Calculations with HSEsol in VASP 6.6.1 are used to determine the biaxial strain in its plane at which the ionisation energy of HfIN (single layer) equals 5.44 eV, within 0.03 eV. The calculations were performed on structures previously relaxed with PBEsol. The settings at which a calculation may be performed are restricted to -2, -1, 0, +1 and +2 %.

First, the calculation is carried out at 0 %. The result is 5.60 eV. As the result lies too high and one run gives no direction, a second calculation is carried out at +2 %. It yields 5.89 eV. A straight line through the last two runs reaches the target at about −1.1 %. The nearest available setting is −1 %, which gives 5.45 eV. The result agrees with the target within the tolerance, so the search is stopped after three runs.